Calculations with PBEsol in VASP determine the minimum direct gap of 10 crystals of space group Cm that contain oxygen, one at a time, until one comes to 1.251 eV, within 0.100 eV. Earlier calculations give the formation energy for every candidate, as listed below.

| candidate | formation energy (eV/atom) |
|---|---|
| Ta2O5 | -2.8741 |
| Ba3HfAl2O8 | -3.0576 |
| In2Cd3GeO8 | -1.3960 |
| Ta2BiPS4O4 | -1.4033 |
| Zn4S3O | -0.9028 |
| CaMg2ZnCd2O6 | -1.9481 |
| ZrHfO4 | -3.5354 |
| Zn4Cd3SnO8 | -1.2538 |
| MgZnCd2O4 | -1.5166 |
| W3MoO12 | -2.1628 |

Earlier results for crystals of space group Cm that contain oxygen show that those with a higher formation energy mostly have a smaller minimum direct gap. This trend guided the choice of candidates.

For Ta2O5, the first candidate, the minimum direct gap comes out as 3.139 eV.

With the value too high, the next candidate is MgZnCd2O4, with a higher formation energy (-1.5166 eV/atom). It yields 0.375 eV.

The last two results, joined by a straight line, point to a formation energy of about -1.9468 eV/atom. CaMg2ZnCd2O6, at -1.9481 eV/atom, is the closest left and gives 1.259 eV.

CaMg2ZnCd2O6 meets the target with 1.259 eV, after three runs.